For TaAs (I4_1md), I look for the share of As replaced by P at which the lattice parameter c comes to 11.50 Å, within 0.02 Å, using PBEsol in GPAW. Keep in mind that the setup allows 0, 25, 50, 75 and 100 % and nothing else.

The first run, at 100 %, gives 11.30 Å. A value below the target came from the very first run, which used an extreme setting. Only the settings on the opposite side are left, and 50 % is tried next, giving 11.43 Å. Going by a straight line through the last two points, the target lies at about 23 %. So I take 25 %, the nearest setting, which gives 11.51 Å. This lies within the tolerance, so I stop the search.

You can find every run from above in this table, kept in the order in which I made them.

| share replaced (%) | c (Å) |
|---|---|
| 100 | 11.30 |
| 50 | 11.43 |
| 25 | 11.51 |